### Finding the strain along [001] under uniaxial stress that gives HfSO (P2_13) the wanted uniaxial stress

Here's a search for the strain along [001] under uniaxial stress at which HfSO (P2_13) has a uniaxial stress of −2.301 GPa (tolerance 0.500 GPa). All runs are r2SCAN, done in the unnamed code. We can only run at -3, -1.5, +1.5 and +3 %, which means the closest match among those is the best we can report.

First run: +1.5 %, giving 2.435 GPa. The value so far is too high. Since more stretching needs more tensile stress, the next setting to try is −3 %, which gave −5.043 GPa. Drawing a straight line through the last two results puts the target at roughly −1.3 %. The closest available setting, −1.5 %, gives −2.551 GPa. Good enough, as it's inside the tolerance, and the search ends there.